## Which biaxial strain in the (001) plane brings the density of AlGa2As3 (Imm2) to a set value?

The task is to find the biaxial strain in the (001) plane at which AlGa2As3 (Imm2) has a density of 4.58 g/cm³, within 0.01 g/cm³. Calculations with GFN1-xTB in tblite 0.8.0 provide the answer. You can run the calculation only at -2, -1, 0, +1 and +2 %.

The first run, at -2 %, gives 4.76 g/cm³.
The current value is too high. From physics we know that stretching a crystal usually lowers its density, so 0 % is the sensible next choice. It yields 4.66 g/cm³.
From a linear estimate, the target lies at about +1.6 %. You run the nearest setting, +2 %, which gives 4.58 g/cm³.
The value is within the tolerance, and the search ends after three runs.